# Searching among crystals that contain germanium for a chosen maximum lasting d-shell moment

This section searches 12 crystals that contain germanium for one with a maximum lasting d-shell moment of 0.323 μB, to within 0.010 μB. Candidates are calculated one at a time with PBEsol+DMFT in w2dynamics. The crystal structures used here had been relaxed beforehand with r2SCAN. The DMFT results are for the paramagnetic state at 600 K. The following table collects the maximum instantaneous d-shell moment of every candidate, taken from earlier calculations.

```
candidate              max. instantaneous moment of a d shell (μB)
ScRhGe (P-62m)                                                1.20
TiTaGe (P-62m)                                                1.62
Ti3Ta3SiGe2 (P-62m)                                           1.62
Mo3Ge (P6_3/mmc)                                              1.73
Mn8Co4SiGe3 (P-43m)                                           3.58
NiPtSiGe (Pmn2_1)                                             0.99
TiVGe (P4/nmm)                                                1.85
Cr3Ge (P6_3/mmc)                                              1.96
Ga4Co6GeSn3 (C2)                                              1.38
Ti2TaSi4Ge2 (C222)                                            1.63
ZrTiSi2Ge2 (F222)                                             1.62
NiSiGe (half-Heusler)                                         0.99
```

The choice was guided by a trend seen in earlier results for crystals that contain germanium, namely that a larger maximum instantaneous d-shell moment mostly comes with a larger maximum lasting d-shell moment.

The search begins with Ti2TaSi4Ge2, for which the calculation gives 0.054 μB. Since the result lies below the target, the next candidate should have a larger maximum instantaneous d-shell moment. This is Mo3Ge, with 1.73 μB, and its calculation gives 0.070 μB. With the result too low, Cr3Ge is chosen next for its larger maximum instantaneous d-shell moment of 1.96 μB. It gives 0.317 μB. With this result the search is complete: this crystal is the one that was looked for, and it took three runs to find it.